# GaInSbN (P3m1): reaching a target strain normal to the plane by varying the biaxial strain in the (0001) plane

At which biaxial strain in the (0001) plane does the strain normal to the plane of GaInSbN (P3m1) reach 0.39 %, within 0.07 %? We answer this with calculations using PBEsol in VASP. The runs are limited to -1, -0.5, +0.5 and +1 %.

A first run at +1 % gives −0.70 %. So far the result is too low. Since a crystal that is stretched in a plane usually gets thinner across it, we move to −0.5 %. The result is 0.38 %. This value is close enough to the target. No further runs are needed.